Setting the mean nearest-neighbour distance of CoSi2 (fluorite) by adjusting the biaxial strain in the (111) plane

To find the biaxial strain in the (111) plane at which the mean nearest-neighbour distance of CoSi2 (fluorite) comes to 2.2968 Å (within 0.0010 Å), I ran PBEsol calculations in VASP 6.6.1. Settings other than -1.5, -1, -0.5 and 0 % could not be run, so only those values are covered.

First try: 0 %, which gives 2.3004 Å.
The value so far is too high. Since stretching a crystal usually moves its atoms apart, the next setting to try is -0.5 %, which gave 2.2938 Å.
The search ends without a match. Results for -0.5 % and 0 % bracket 2.2968 Å, yet both miss the tolerance. Of the two, -0.5 % is closer (2.2938 Å). A linear estimate puts the target at about -0.27 %.